The question is which of 12 crystals of space group Pm has a density of 3.647 g/cm³, within 0.200 g/cm³. The density is calculated with r2SCAN in GPAW, one candidate at a time.

Already known for every crystal is the mean atomic mass, given in the table below.

```
candidate	mean atomic mass (u)
LiAuH2S2	45
Si3GeSnC3	39
Ga3InAs2N2	63
ZrTiTa2Si4	77
Cd2HgTe3	135
MgZnCdHgSe4	90
In3CuAg2Sn2	108
TaNbV2O10	38
Ti3IrSi4	56
HfNiRu2Si4	69
Si3GeC2N8	21
ZrNi2PtSi4	65
```

Earlier results for crystals of space group Pm show that those with a higher mean atomic mass mostly have a higher density, which helps guide the choice.

Starting with ZrNi2PtSi4, the result is 7.332 g/cm³.

With the last result too high, TaNbV2O10 follows (mean atomic mass 38 u, which is lower), and it gives 4.204 g/cm³.

Too high. Moving to a lower mean atomic mass, the next candidate is Si3GeC2N8 at 21 u, giving 3.739 g/cm³.

This crystal matches 3.647 g/cm³ within tolerance, which ends the search.